The question for ZnSnN2 (R3m) is at which biaxial strain in the (0001) plane its mean nearest-neighbour distance reaches 2.032 Å, within 0.001 Å. We answer it with PET-OMAD-S calculations in UPET. The available settings are -2, -1, 0, +1 and +2 %, and any answer must come from this list.

The first run, at 0 %, gives 2.040 Å.

Our current value was too high. Physics helps here: stretching a crystal usually moves its atoms apart. That fixes the side of the next setting, −1 %, and the run there gave 2.032 Å.

The value is within the tolerance, and we stopped the search at this point, after two runs in total.